The aim of this search is to find which of 12 crystals that contain lead has a band gap of 1.1 eV, within 0.1 eV. The band gap is calculated with PBE in ABINIT for one candidate at a time.

Earlier calculations provide the mean nearest-neighbour distance of each candidate, and the table below summarises them.

| candidate | structure | mean nearest-neighbour distance (Å) |
|---|---|---|
| TiPbSO2 | P4/mmm | 2.2497 |
| Cs2SnPbBr6 | P4/mmm | 3.2098 |
| TiPbSeO2 | P4/mmm | 2.2948 |
| CaTi2PbO6 | P4mm | 1.9760 |
| ScTaPb2O6 | Fm-3m | 2.1856 |
| HfTiPb2O6 | Pmm2 | 2.0487 |
| BaZr2PbO6 | Amm2 | 2.1804 |
| Ca2PbO4 | Pbam | 2.2509 |
| ZrTiPb2O6 | Pmm2 | 2.0408 |
| TiPbTeO2 | P4/mmm | 2.3772 |
| KNaPb7 | P3m1 | 3.4154 |
| PbSbAsO6 | P312 | 1.9743 |

Among crystals that contain lead, earlier results show that those with a larger mean nearest-neighbour distance mostly have a smaller band gap. This trend guided the choice of candidates. As a starting point, KNaPb7 is calculated, giving a band gap of 0.0 eV. As this is below the target, the next candidate is Cs2SnPbBr6, whose mean nearest-neighbour distance of 3.2098 Å is smaller. Its calculation yields 1.1 eV. This crystal is therefore the one that was sought, found after two runs.